**Tuning the effective hole mass of ScAl3B2N6 (P3m1) through the pressure**

For ScAl3B2N6 (P3m1), the effective hole mass is to be brought to 0.878 mₑ, within 0.006 mₑ, by varying the pressure. Calculations with PBE in Quantum ESPRESSO supply the values. Only the settings 0, 4, 8 and 16 GPa can be computed.

Run one is made at 0 GPa and gives 0.810 mₑ.

A value too low at the extreme setting leaves settings on one side only. Of these, 8 GPa comes next. Its result is 0.882 mₑ. This meets the tolerance. The search is complete.